### A screen of crystals that contain germanium for a chosen band gap

To find which of 12 crystals that contain germanium reaches a band gap of 3.88 eV within 0.10 eV, the candidates are calculated in turn with PBE+D3(BJ) in VASP 6.6.1.

For each candidate, the mean nearest-neighbour distance is already known from previous calculations and is listed below.

```
candidate   structure  mean nearest-neighbour distance (Å)
LiAlGe         I4_1md                                2.606
La2GeI2          C2/m                                3.148
MgCdGeSnO6         R3                                1.989
GeSnS4           P2/m                                2.463
ZrGeTe         P4/nmm                                2.844
MgGeI2O2         Pmm2                                2.270
GeSnSe2S2          Pm                                2.528
SiGeO4             C2                                1.691
LaYGeI2          P2/m                                3.041
GeF4           I4/mmm                                1.797
Ge2TeS3          P3m1                                2.518
Hf2SiGeTe8         Cm                                2.720
```

In earlier results for crystals that contain germanium, the band gap mostly falls as the mean nearest-neighbour distance rises, so that a larger mean nearest-neighbour distance goes with a smaller band gap. The candidates are chosen accordingly. For the first candidate, MgGeI2O2, the calculation gives 0.00 eV. The last result falls short of the target, so SiGeO4 is calculated next, with a smaller mean nearest-neighbour distance of 1.691 Å. It gives 3.84 eV. This value matches 3.88 eV within the tolerance, so this crystal is the one that was looked for.